The goal here is to find, among 10 crystals of two elements, one with a refractive index of 1.38, within 0.03. Candidates were calculated one after another with PBE in Quantum ESPRESSO.

The minimum direct gap of each candidate is known from earlier calculations and listed below.

| candidate | minimum direct gap (eV) |
|---|---|
| LuF3 (ReO3 type) | 7.734 |
| LiCl (zinc blende) | 5.950 |
| RbCl (CsCl type) | 4.856 |
| BeS (zinc blende) | 5.615 |
| SiO2 (R32) | 5.601 |
| SnO2 (P3_121) | 1.904 |
| BaSe (rock salt) | 2.204 |
| HfO2 (rutile) | 3.929 |
| Li3Sb (Fm-3m) | 2.311 |
| SnO2 (Fd-3m) | 1.406 |

Earlier results for crystals of two elements show that those with a larger minimum direct gap mostly have a lower refractive index. This guides the choice of the next candidate. First in line is Li3Sb. Its refractive index is 3.18. Above the target, so the search turns to a larger minimum direct gap. For LiCl, with a minimum direct gap of 5.950 eV, the result is 1.56. That is too high, so a crystal with a larger minimum direct gap comes next: LuF3, with a minimum direct gap of 7.734 eV. It gives 1.40. That settles it. This crystal is the one looked for, after three runs in total.